Task: find the biaxial strain in the (11-20) plane at which the minimum direct gap of Zr3PtS8 (R-3m) reaches 0.64 eV, within 0.01 eV. Calculations use PBE in VASP. Calculations are restricted to the settings -3, -2, -1 and 0 %.

A first run at 0 % gives a value of 0.71 eV. With −1 %, the next run gives 0.64 eV. This follows from the first run, which used the outermost setting and returned a value that was too high, so only one side of the range was left to search. That meets the target of 0.64 eV within the set tolerance, so no further runs are needed.